Sought: the share of Cu replaced by Ag at which CuSbS2 (Pnma) has a mean nearest-neighbour distance of 2.36 Å, within 0.01 Å. Calculations with PET-MAD-S 1.6 in UPET 0.3.1. Only the settings 0, 25, 50, 75 and 100 % are available for runs.

At 75 % the value is 2.44 Å. The result is too high, but a single run does not give the direction. At 100 %: 2.50 Å. A straight line through the last two runs reaches the target at about 42 %. The nearest available setting, 50 %, gives 2.38 Å. The step helped but not enough. Continuing to 25 % gives 2.36 Å. The search is complete after four runs, as this result lies within tolerance.